Goal: find the biaxial strain in the (100) plane at which Co5Ru (C2/m) has a volume per atom of 11.05 Å³, give or take 0.03 Å³. Method: PET-OMat-S in UPET. For this check, the available settings are -3, -2, -1 and 0 %, so the answer has to come from one of those.

Starting point 0 %, result 11.44 Å³. The value so far is too high. Since stretching a crystal usually gives it more volume, the next run goes to −1 %, which gives 11.25 Å³. A linear estimate gives about −2.1 %. The closest available setting is −2 %, with 11.04 Å³. Good enough. The search ends here, after three runs in total.